Which of 10 crystals of space group Pmc2_1 reaches a maximum zone-centre phonon frequency without LO shift of 157 cm⁻¹, within 20 cm⁻¹? To answer this, I computed the maximum zone-centre phonon frequency without LO shift of one candidate at a time with PBEsol in the unnamed code.

Earlier calculations provide the volume per atom for each of the candidates. These values are collected in the table below.

| candidate | volume per atom (Å³) |
|---|---|
| ZnBeTe2 | 24.82 |
| MgZnSe2 | 24.24 |
| MgZnTe2 | 30.61 |
| CoCuSi2 | 12.16 |
| ZnAlNO | 11.03 |
| MgZnS2 | 20.87 |
| K2SrCdSb2 | 32.70 |
| InAlN2 | 12.75 |
| MgZnO2 | 11.83 |
| Pt2SiGe | 15.56 |

Among crystals of space group Pmc2_1, a larger volume per atom has in earlier calculations mostly gone together with a lower maximum zone-centre phonon frequency without LO shift, and I relied on this to choose the next candidate.

The search opened with InAlN2, which yielded 705 cm⁻¹.

That is too high. Moving to a larger volume per atom, I calculated K2SrCdSb2, whose volume per atom is 32.70 Å³, and found 152 cm⁻¹.

With this result inside the tolerance, I identified this crystal as the one sought.